**Setting pressure to reach a chosen density in SrSnO3 (I4/mcm)**

This brief records a search for the pressure that brings the density of SrSnO3 (I4/mcm) to 6.383 g/cm³, to within 0.010 g/cm³, using PET-OMat-S as implemented in UPET 0.3.1. The runs were restricted to 0, 1.5, 3 and 6 GPa, and no other settings can be evaluated.

Starting at 0 GPa, the value obtained is 6.138 g/cm³. At this stage the result is too low. It is known that pressure raises the density. The search therefore moves to 3 GPa, where the value is 6.267 g/cm³. A straight line through the last two runs reaches the target at about 5.7 GPa. The nearest available setting, 6 GPa, gives 6.387 g/cm³. This lies within the tolerance, and the search ends here.